Among 12 crystals of space group Pm that contain tellurium, a crystal with a transverse speed of sound of 1.168 km/s, within 0.050 km/s, is sought. Candidates are calculated one after another with MACE-MPA-0, using MACE 0.3.16. The following table lists the candidates with their previously known mean atomic mass.

```
candidate,mean atomic mass (u)
Ga4Te2SeS,80.64
Mg6TeSe3S2,47.87
TiSbTe2Se2,97.13
MgZn3Te2Se2,79.20
Sn2BiSb3Te8,130.89
Mg3Zn5Te8,88.79
Bi2SbAs5Te6,119.99
In4Te2SeS,103.19
Mg4TeS3,40.12
Mg8TeSeS6,37.09
Cd4Te2SeS,101.98
Al4Te2SeS,59.27
```

Earlier results for crystals of space group Pm that contain tellurium show that those with a higher mean atomic mass mostly have a lower transverse speed of sound. This guides the choice of candidates. The search starts with Mg6TeSe3S2, for which the calculation gives 2.403 km/s. The result lies above the target. Moving to a higher mean atomic mass, the next candidate is Bi2SbAs5Te6 (119.99 u), which gives 1.465 km/s. As the value is too high, a candidate with a higher mean atomic mass is selected, namely Sn2BiSb3Te8, with 130.89 u. Its result is 1.162 km/s. The result matches the target of 1.168 km/s within the tolerance, so this crystal is the one sought, found after three runs.